The target is a lattice parameter c of 21.7970 Å for HfSn3SeS7 (P3m1), with a tolerance of 0.0900 Å. The setting to be varied is the pressure. All runs use PBE+D3(BJ) in VASP. Only the settings 0, 1.5, 3, 4.5 and 6 GPa can be computed. Values between them are not available.

The first setting is 0 GPa. It gives 23.3281 Å. The current value is too high. We recall that pressure usually shortens the lattice parameters. This points to 1.5 GPa as the next setting, and the calculation gives 22.6296 Å. A straight line through the two latest results suggests about 3.3 GPa. Since 3 GPa is the nearest setting, we run there. It gives 22.1622 Å. Drawing a straight line through the last two points, we expect the target near 4.2 GPa. The run at 4.5 GPa, the nearest setting, gives 21.8245 Å. The result is close enough to 21.7970 Å. The search is complete after four runs.